### Choice of biaxial strain in the (001) plane for a target product of resistivity and mean free path in WSi2 (I4/mmm)

At what biaxial strain in the (001) plane does WSi2 (I4/mmm) have a product of resistivity and mean free path of 47.0 ×10⁻¹⁶ Ω m², to within 0.4 ×10⁻¹⁶ Ω m²? I find out with calculations in the unnamed plane-wave code, using PBEsol. I can only run calculations at the following settings: -2.25, -1.5, -0.75 and 0 %.

Beginning with −2.25 %, I get 38.5 ×10⁻¹⁶ Ω m². The first run used a setting at one end of the available range, and its result was too low. Only the settings on one side of it are left, so I run −0.75 % next. It gives 44.8 ×10⁻¹⁶ Ω m².

From the last two runs, a straight line points to about −0.23 %. At 0 %, the nearest available setting, the result is 47.1 ×10⁻¹⁶ Ω m². The result falls inside the tolerance, and I stop the search at this point.